Runs with PBEsol in VASP determine at which pressure the Grüneisen parameter of HfC (rock salt) comes to 1.53, within 0.01. Results can be obtained for 0, 4, 8 and 12 GPa, but not for intermediate or other settings.

The first run, at 0 GPa, gives 1.58.
With the value of the first run too high at the extreme setting, the search can proceed in one direction only. It continues with 8 GPa, giving 1.50.
The last two runs, joined by a straight line, point to about 5.0 GPa. The nearest setting, 4 GPa, gives 1.53.
This lies within the tolerance, and the search is complete.